Finding the pressure that gives Ga2CO (P3m1) a chosen volume per atom

Here we look for the pressure at which the volume per atom of Ga2CO (P3m1) equals 12.17 Å³, within 0.04 Å³, based on PBE calculations in VASP 6.6.1. Runs are available only at the following settings: 0, 2.5, 5, 7.5 and 10 GPa.

The search starts at 0 GPa, which gives 12.83 Å³. Going to 2.5 GPa is the natural next step, because the value is too high and pressure lowers the volume per atom. The run at 2.5 GPa gives 12.59 Å³. Drawing a straight line through the last two results puts the target near 6.9 GPa. The closest setting on offer is 7.5 GPa, and it gives 12.17 Å³. This result is close enough to the target of 12.17 Å³, and the search stops after three runs.